Search over pressure for a target lattice parameter c in SrTi2PbO6 (I-42m)

Task: find the pressure at which the lattice parameter c of SrTi2PbO6 (I-42m) reaches 7.674 Å, within 0.008 Å. Calculations use PBEsol in VASP. Runs can only be made at the following settings: 0, 4, 8, 12 and 16 GPa.

The first run, at 0 GPa, gives 7.840 Å. Status: the value is too high. It is known that pressure usually shortens the lattice parameters. Setting 8 GPa lies on the side this indicates, and its result is 7.752 Å. Fitting a straight line to the last two results puts the target near 15.1 GPa. A run at 16 GPa, the nearest available setting, yields 7.678 Å. This agrees with the target within tolerance, which ends the search.